Finding a target transverse speed of sound among crystals that contain boron

Among 11 crystals that contain boron, one is sought with a transverse speed of sound of 2.89 km/s, within 0.10 km/s. Since each transverse speed of sound must be calculated with PET-MAD-S 1.6 in UPET 0.3.1, the candidates are taken one by one. Earlier calculations give the volume per atom for each candidate, as shown below.

```json
[
  {"candidate": "InB2P3", "structure": "R3", "volume per atom (Å³)": 16.0},
  {"candidate": "InB3As4", "structure": "P-43m", "volume per atom (Å³)": 17.1},
  {"candidate": "InBAsP", "structure": "P-4m2", "volume per atom (Å³)": 18.9},
  {"candidate": "Ga2BSbP2", "structure": "P1", "volume per atom (Å³)": 19.1},
  {"candidate": "Ga2B3N5", "structure": "Cm", "volume per atom (Å³)": 7.8},
  {"candidate": "GaBSbAs", "structure": "Pmm2", "volume per atom (Å³)": 20.4},
  {"candidate": "B3P2N", "structure": "P3m1", "volume per atom (Å³)": 9.8},
  {"candidate": "In2BAsP2", "structure": "Cm", "volume per atom (Å³)": 20.9},
  {"candidate": "AlGaB2As4", "structure": "P-42m", "volume per atom (Å³)": 18.0},
  {"candidate": "B5SbAsP3", "structure": "R3m", "volume per atom (Å³)": 13.3},
  {"candidate": "LuB2C2", "structure": "P4/mbm", "volume per atom (Å³)": 9.8}
]
```

Earlier results for crystals that contain boron show that those with a larger volume per atom mostly have a lower transverse speed of sound. This guides the choice of the next candidate.

The search opens with GaBSbAs. Its transverse speed of sound is 3.10 km/s. The result exceeds the target. The next candidate therefore has a larger volume per atom: In2BAsP2 (20.9 Å³), which gives 2.93 km/s. This crystal is therefore the one that was sought, and the search ends here.